**Search among films that contain tin for a target electron affinity**

Goal: find among 9 films that contain tin a crystal whose electron affinity is 3.987 eV, within 0.100 eV. Each candidate was calculated separately with r2SCAN in VASP. The mean nearest-neighbour distance of each candidate was already known from earlier calculations and is listed below.

| candidate | crystal structure | film | mean nearest-neighbour distance (Å) |
|---|---|---|---|
| Rb2SnBr6(111) | Fm-3m | 6.1 Å | 2.8342 |
| SnPb2Te2Se(100) | Imm2 | 8.9 Å | 2.9072 |
| SnPb4Se3S2(11-20) | R-3m | 6.4 Å | 2.7417 |
| SnO2(100) | Pbcn | 9.5 Å | 2.0127 |
| ZnSnO3(0001) | R-3 | 14.0 Å | 1.9970 |
| ZrSnS4(110) | Imma | 7.7 Å | 2.4433 |
| Mg2Sn(111) | antifluorite | 7.9 Å | 2.8730 |
| PbSnS2(010) | Amm2 | 8.2 Å | 2.6231 |
| BaSnS2(010) | P2_1/c | 18.7 Å | 2.6978 |

For films that contain tin, earlier results indicated that the electron affinity is mostly smaller where the mean nearest-neighbour distance is larger. The choice was guided by this.

We started with SnO2(100), which gave 6.590 eV. Too high. The next candidate, BaSnS2(010), had a larger mean nearest-neighbour distance of 2.6978 Å and came out at 1.838 eV. A straight line through the last two results put the target at a mean nearest-neighbour distance of about 2.3880 Å. The nearest remaining candidate was ZrSnS4(110) (2.4433 Å), which gave 5.249 eV. Following a straight line through the last two points, we aimed for a mean nearest-neighbour distance of about 2.5375 Å. The nearest remaining crystal, PbSnS2(010) at 2.6231 Å, gave 3.958 eV. This crystal met 3.987 eV, which ended the search after four runs.